Looking through films with (001) faces that contain oxygen for a target work function

Which of 12 films with (001) faces that contain oxygen has a work function of 4.57 eV, within 0.10 eV? We calculate the work function with PBEsol in GPAW 26.7.0, one candidate at a time.

For each candidate we already have the mean nearest-neighbour distance from previous calculations:

\begin{tabular}{lrrr}
\hline
candidate & crystal structure & film & mean nearest-neighbour distance (Å) \\
\hline
Ca2CuO3(001) & – & 12 Å, Ca at the surface & 2.0581 \\
Ir2SnO6(001) & – & 10 Å, Sn at the surface & 1.9589 \\
VCr2O6(001) & P4\_2/mnm & 17.1 Å & 1.8379 \\
CaMgCuO3(001) & – & 12 Å, Mg at the surface & 2.0172 \\
NiO(001) & rock salt & 6.1 Å & 2.0082 \\
VO2(001) & P4\_2/mnm & 7.0 Å & 1.8247 \\
Ba2IrO4(001) & I4/mmm & 13.2 Å & 2.2106 \\
RuO2(001) & Pa-3 & 4.8 Å & 1.8663 \\
Mn2CdO3(001) & – & 7 Å, Mn at the surface & 2.1961 \\
SrCaCuO3(001) & – & 12 Å, Sr at the surface & 2.0827 \\
Mg3Ni2O5(001) & – & 10 Å, Ni at the surface & 2.0686 \\
GeO2(001) & I4\_1/amd & 13.7 Å & 1.8885 \\
\hline
\end{tabular}

In earlier results for films with (001) faces that contain oxygen, the mean nearest-neighbour distance and the work function mostly move in opposite directions, so a larger mean nearest-neighbour distance points to a smaller work function. This guides the choice.

The search starts with SrCaCuO3(001), which gives 2.08 eV. Too low. The next choice is VCr2O6(001), with a smaller mean nearest-neighbour distance of 1.8379 Å, and it yields 4.52 eV. With a result this close to 4.57 eV, this crystal is the answer, found after two runs.